**Shear strain between [11-20] and [1-100] as a means of fixing the mean nearest-neighbour distance of HfSe2 (CdI2 type)**

The question is at which shear strain between [11-20] and [1-100] the mean nearest-neighbour distance of HfSe2 (CdI2 type) comes to 2.652 Å to within 0.001 Å. It is answered by calculations with r2SCAN+D3(BJ) in VASP. Only the settings 0, +1.12, +2.25 and +3.38 % are available for the calculations.

First setting: 0 %. Result: 2.662 Å.

The first run used an end setting of the range and its result was too high, so only settings on one side remain. The next is +2.25 %, which gives 2.653 Å.

That lies within the tolerance, and no further runs are needed.